### Searching among crystals of three elements for a chosen effective electron mass

Here we search among 10 crystals of three elements for a crystal with an effective electron mass of 0.354 mₑ, give or take 0.020 mₑ. Each candidate is calculated separately with HSE06 in VASP 6.6.1. For each candidate we also know the band gap from previous calculations. These values are collected in the following table.

```
candidate  structure  band gap (eV)
Bi2SeO2       I4/mmm           1.14
In2Ge2O7        C2/m           3.90
AlInO3           R3c           4.19
Cs2Pb2O3        R-3m           2.09
Zn3HgSe4       P-4m2           1.47
Sn4Se5S3          Cm           1.22
AlIn6Sb7          R3           0.56
MgPbP2         I-42d           1.15
InAsF6           R-3           5.03
ScCuSe2        I-42d           2.18
```

To choose among the candidates, we rely on earlier results for crystals of three elements. In those, a larger band gap has mostly been accompanied by a larger effective electron mass. The first candidate is Bi2SeO2, and the calculation gives an effective electron mass of 0.188 mₑ. This is too low, so we next try a crystal with a larger band gap: Cs2Pb2O3, whose band gap is 2.09 eV. It gives 0.352 mₑ. That is close enough to 0.354 mₑ, which makes this crystal the one we wanted. We needed two runs to find it.